# Tuning the lattice parameter b of GaS (single layer) through the share of S replaced by Te

The question was which share of S replaced by Te brings the lattice parameter b of GaS (single layer) to 6.61 Å, give or take 0.04 Å. I answered it with r2SCAN runs in GPAW. Keep in mind that the settings are limited to 0, 25, 50, 75 and 100 %.

I began with a run at 0 %. It came out at 6.24 Å. Since the first setting sits at the edge of the range and fell short, only one direction is open. I ran 25 % next. The result is 6.42 Å. A linear estimate from the last two runs puts the target near 51 %. I used 50 %, the closest setting available. The result was 6.61 Å. This lies within the tolerance of the target. The search took three runs.